## Selecting from crystals that contain selenium by maximum zone-centre phonon frequency without LO shift

This search identifies, among 12 crystals that contain selenium, a crystal whose maximum zone-centre phonon frequency without LO shift equals 139 cm⁻¹ within 10 cm⁻¹, calculating one candidate at a time (PBE, the unnamed code). Each candidate's volume per atom, taken from earlier calculations, is listed in the table.

| candidate | structure | volume per atom (Å³) |
|---|---|---|
| Mg3HgSeS3 | P3m1 | 25.0 |
| Li3PSe2S2 | Fmm2 | 21.8 |
| GePb3TeSe3 | Cm | 30.9 |
| CaMgGeSe3 | P-6 | 25.9 |
| AlCuSeS | R3m | 21.0 |
| Mg3ZnSe4 | P-43m | 26.1 |
| CaZr2SnSe6 | P4/mmm | 28.4 |
| Mg3ZnHg2Se6 | P3m1 | 27.6 |
| MgPb2TeSe2 | Immm | 28.7 |
| Zn2PbSe2S | P-3m1 | 21.5 |
| Mg2Zn3Te3Se2 | R3m | 28.6 |
| Sn2PbTe2Se | P3m1 | 32.1 |

The choice is guided by earlier results for crystals that contain selenium: those with a larger volume per atom mostly have a lower maximum zone-centre phonon frequency without LO shift. The first candidate, Li3PSe2S2, gives 520 cm⁻¹. Too high. A larger volume per atom is needed, so Sn2PbTe2Se (volume per atom 32.1 Å³) is calculated, giving 135 cm⁻¹. This crystal meets the target of 139 cm⁻¹, ending the search after two runs.